**Finding the strain along [001] under uniaxial stress that gives NaBr (rock salt) the wanted maximum zone-centre phonon frequency without LO shift**

I wanted to find the strain along [001] under uniaxial stress at which NaBr (rock salt) had a maximum zone-centre phonon frequency without LO shift of 134.0 cm⁻¹, to within 0.4 cm⁻¹, and ran PBE calculations in VASP 6.6.1 to find it. The set of settings open to calculation was 0, +1, +2 and +3 %, and nothing else.

My first run was at 0 %. It gave 125.8 cm⁻¹. The result from the first run, made at an end setting, was too low. Because no setting existed past that end, the search could only continue in one direction, and +1 % gave 129.1 cm⁻¹. That moved in the right direction but fell short, so I went further, to +3 %, which gave 134.1 cm⁻¹. Since that was close enough to 134.0 cm⁻¹, no further runs were needed.